A search among crystals that contain aluminium for a chosen band gap

The question was which of 13 crystals that contain aluminium had a band gap of 0.65 eV, within 0.07 eV. The band gap was calculated for one candidate at a time with r2SCAN in VASP.

The table below gives the mean atomic mass of every candidate, which was known beforehand.

| candidate | structure | mean atomic mass (u) |
|---|---|---|
| Al3GaSb3P | R3m | 68.4 |
| Ba2NbAlO6 | P4/mmm | 49.1 |
| AlInSbAs | Pm | 84.6 |
| Al3RhIr2 | P4/mmm | 94.7 |
| Sc5Al2N7 | C2/m | 26.9 |
| AlGaInP3 | Cm | 50.7 |
| Al2InP3 | Imm2 | 43.6 |
| Al3In3Sb2AsP3 | Pmm2 | 69.7 |
| AlIn5P6 | Cm | 65.6 |
| Ti3Al2Cu2 | I4mm | 46.4 |
| Al4Sb3P | Pmm2 | 63.0 |
| AlGaO3 | Pnma | 28.9 |
| AlGa2InSb4 | P222_1 | 96.0 |

For crystals that contain aluminium, a higher mean atomic mass had mostly coincided with a smaller band gap in earlier results, so candidates were selected with this in mind. First, Al3In3Sb2AsP3 was calculated, with a result of 0.15 eV. To bring the value up, the search moved to a lower mean atomic mass: Al4Sb3P, with 63.0 u, gave 0.92 eV. From the last two results, a straight line suggested a mean atomic mass of about 65.3 u. Among those left, AlIn5P6 was nearest at 65.6 u, and its result was 1.39 eV. Contrary to the rule of thumb, AlIn5P6 moved the result away from the target. The mean atomic mass evidently did not decide the outcome on its own, and the search went on. Since the result was too high, the next candidate was chosen with a higher mean atomic mass. This was Al3GaSb3P (68.4 u), which gave 0.68 eV. The search therefore ended with this crystal, which came within the tolerance of the target.